The aim is to find, among 10 crystals that contain tellurium, one with a volume per atom of 25.16 Å³, within 0.60 Å³. Candidates are calculated one after the other with SevenNet-l3i5 in SevenNet 0.13.0.

The candidates and their known mean atomic masses:

\begin{tabular}{lrr}
\hline
candidate & structure & mean atomic mass (u) \\
\hline
Ca2VTeO6 & C2/m & 35.5 \\
Ge2TeS & Cm & 76.2 \\
Cd4Ni2Te3Se3 & Pm & 98.9 \\
MgAg2GeTe4 & I-42m & 102.9 \\
MnCdTe2 & P-3m1 & 105.6 \\
Te3Se5 & Pm-3m & 97.2 \\
Pb4Te2SeS & Pmm2 & 149.4 \\
MnTe & R-3m & 91.3 \\
Hf4TeS3O20 & Pm & 44.9 \\
HfTeO5 & Pnma & 55.2 \\
\hline
\end{tabular}

Among crystals that contain tellurium, a higher mean atomic mass has mostly gone with a larger volume per atom in earlier results. The search uses this as a guide.

First, Pb4Te2SeS is calculated. Result: 31.95 Å³. The value is too high. The candidate MnCdTe2 has a lower mean atomic mass, 105.6 u, and its result is 26.50 Å³. A straight line through the last two results puts the target at a mean atomic mass of about 94.8 u. Of the remaining candidates, Te3Se5 comes nearest (97.2 u) and gives 26.21 Å³. By a linear estimate, the target corresponds to a mean atomic mass of about 66.8 u. Among the remaining crystals, Ge2TeS at 76.2 u is closest. It gives 25.03 Å³. With 25.03 Å³, Ge2TeS meets the target. The search ends after four runs.